### Tuning the strain normal to the plane of Cd2SnO4 (Pbam) by biaxial strain in the (100) plane

Target: a strain normal to the plane of -0.90 % for Cd2SnO4 (Pbam), within 0.20 %. Calculations with r2SCAN in the unnamed plane-wave code search over biaxial strain in the (100) plane. Available settings for runs: -2.4, -1.2, +1.2 and +2.4 %, and none in between.

Starting at -1.2 % gives 1.02 %. The current value is too high. As a crystal that is stretched in a plane usually gets thinner across it, the search steps to +2.4 % and obtains -1.94 %. On a straight line through the last two points, the target lies at about +1.1 %. A run at the nearest setting, +1.2 %, gives -0.99 %. With -0.99 % at +1.2 %, the target of -0.90 % is met after three runs.